Crystals of space group P-6 that contain nitrogen with a given maximum zone-centre phonon frequency without LO shift

Which of 12 crystals of space group P-6 that contain nitrogen has a maximum zone-centre phonon frequency without LO shift of 947.03 cm⁻¹, within 10.00 cm⁻¹? The maximum zone-centre phonon frequency without LO shift is calculated for one candidate at a time with PET-OMAD-S in UPET. The table lists the mean nearest-neighbour distance of each candidate as obtained in earlier calculations.

| candidate | mean nearest-neighbour distance (Å) |
|---|---|
| B3Bi3N8 | 1.7326 |
| Ta5NbN6 | 2.0788 |
| Ta2NbN3 | 2.0772 |
| Zr3Sn3N8 | 2.0398 |
| Si3Pb3N8 | 1.8549 |
| Ti3Sn3N8 | 1.9391 |
| Hf3Ge3N8 | 1.9023 |
| Ta2VN3 | 2.0480 |
| Ge3Sn3N8 | 1.8996 |
| ZrTaN2 | 2.1498 |
| Nb3B3N8 | 1.6815 |
| Hf3Sn3N8 | 2.0285 |

The choice is guided by earlier results for crystals of space group P-6 that contain nitrogen, in which the maximum zone-centre phonon frequency without LO shift is mostly lower where the mean nearest-neighbour distance is larger. Ti3Sn3N8 is taken first and gives 820.07 cm⁻¹. Too low, so the search turns to a smaller mean nearest-neighbour distance, choosing B3Bi3N8 (1.7326 Å), which gives 1068.76 cm⁻¹. A straight line through the last two results puts the target at a mean nearest-neighbour distance of about 1.8337 Å. Of those left, Si3Pb3N8 comes nearest (1.8549 Å) and gives 892.62 cm⁻¹. No untried candidate has a mean nearest-neighbour distance between 1.7326 Å and 1.8549 Å, the interval in which the sought crystal is expected to lie according to the results so far and the rule guiding the search. The search therefore closed with Si3Pb3N8 as the closest case, at 892.62 cm⁻¹.